For CuAuSn8 (C222) we search for the biaxial strain in the (001) plane that gives a density of 7.89 g/cm³ within 0.01 g/cm³. Each run is a PBE calculation in VASP 6.6.1. The setup allows runs at -1, -0.5, 0, +0.5 and +1 % and at nothing in between.

A first calculation at +0.5 % yields 7.84 g/cm³.

The current result is too low. It helps to recall that stretching a crystal usually lowers its density. Following that, we moved to 0 %, with a result of 7.89 g/cm³. That is close enough to 7.89 g/cm³ to count, so the search ends after two runs.